Take Ge3SnTe3Se (Cm). We change its biaxial strain in the (001) plane until the mean nearest-neighbour distance is 2.8430 Å, within 0.0020 Å. The calculations are PBE, done in GPAW 26.7.0. There are runs at -2, -1, 0, +1 and +2 %. Those are the only settings we can use.

We start at −1 %. The result is 2.8066 Å. The value came out too low. What we know is that stretching a crystal usually moves its atoms apart. So +1 % is the sensible next step. It gives 2.8306 Å.

A linear estimate from the last two points puts the target near +2.0 %. We run at +2 %, the closest available setting. That gives 2.8416 Å. That result falls inside the tolerance. The search ends here, with three runs in total.